Calculations with PET-OMAD-S in UPET are used to find the biaxial strain in its plane at which the film height of ReMoS4 (single layer) comes to 3.118 Å, within 0.005 Å. The available runs cover 0, +1, +2 and +4 % and nothing in between.

A first run at 0 % returns 3.172 Å. An extreme setting was tried first, and the result was too high. The settings on the far side of it do not exist, so the search turns to +2 %. This run gives 3.119 Å. The value meets the target of 3.118 Å within the tolerance. The search is complete after two runs.